Si3Ge5 (P3m1): pressure needed for a given lattice parameter c

At which pressure does Si3Ge5 (P3m1) have a lattice parameter c of 12.7063 Å? Tolerance 0.0100 Å. Runs use PBEsol in SIESTA 5.4.2. The available settings are 0, 2, 4 and 6 GPa. Nothing in between can be run.

At 4 GPa the value is 12.8004 Å. Value too high at this point. Pressure usually shortens the lattice parameters, so we try 6 GPa next. The run gives 12.7111 Å. This meets the target of 12.7063 Å. Done after two runs.